Among 10 crystals of three elements, we look for a band gap of 2.33 eV. Anything within 0.20 eV will do. The band gap comes from SCAN calculations in GPAW, done for one candidate after another. A note on structures. These were relaxed with PBE before the calculations here. The table below lists the mean atomic mass of each candidate. These values are already known.

\begin{tabular}{lrr}
\hline
candidate & structure & mean atomic mass (u) \\
\hline
HfTi3O8 & Cmmm & 37.51 \\
Zr3HfO8 & Amm2 & 48.35 \\
YFeO3 & R3c & 38.55 \\
InAlN2 & R-3m & 42.45 \\
AlCoCu & half-Heusler & 49.82 \\
ScTaO4 & P-4m2 & 48.32 \\
TiSi2O6 & C222 & 22.23 \\
SrZrO3 & cubic perovskite & 45.37 \\
YInN2 & R-3m & 57.94 \\
BaPtGe & P2\_13 & 135.01 \\
\hline
\end{tabular}

Here a rule from crystals of three elements helps. As the mean atomic mass goes up, the band gap mostly goes down in these crystals. We choose accordingly.

1. We begin with BaPtGe. Its calculated band gap is 0.00 eV.
2. Since the value is too low, a crystal with a lower mean atomic mass is chosen next. This is YInN2, with 57.94 u, and it gives 1.86 eV.
3. A linear estimate gives a mean atomic mass of about 38.47 u. We choose YFeO3, whose mean atomic mass of 38.55 u is the closest remaining. The calculation gives 2.13 eV.

That is our crystal. In total we made three runs.